## Finding the share of Ta replaced by Nb that gives TaB2 (P6/mmm) a chosen lattice parameter c

At which share of Ta replaced by Nb does the lattice parameter c of TaB2 (P6/mmm) come to 3.2921 Å, within 0.0005 Å? Calculations with PET-OMAD-S in UPET answer this. Runs are available only at the following settings: 0, 33.3, 66.7 and 100 %.

At 33.3 %, the starting point, the result is 3.2829 Å.

The value is below the target, and a single run cannot tell the direction. A second run at 66.7 % gives 3.2866 Å.

Going the same way a bit further, the run at 100 % gives 3.2920 Å.

The result lies within the tolerance, and the search is finished.